# The strain along [001] under uniaxial stress that brings ZrO2 (Pca2_1) to the wanted minimum direct gap

I search for the strain along [001] under uniaxial stress that gives ZrO2 (Pca2_1) a minimum direct gap of 6.758 eV, within 0.006 eV. The runs use PBE0@PBE in GPAW. These values use structures that I first relax with PBE. I can run the calculations at 0, +0.75, +1.5 and +2.25 % and at no other settings.

At +0.75 %, the first run comes out at 6.728 eV. That falls short of the target, but one run alone does not show which way to go. At +1.5 % I get 6.694 eV. Going by a straight line through the last two points, the target lies at about +0.09 %. So I take 0 %, the nearest setting, which gives 6.755 eV. This meets the target 6.758 eV within the tolerance, so no further runs are needed.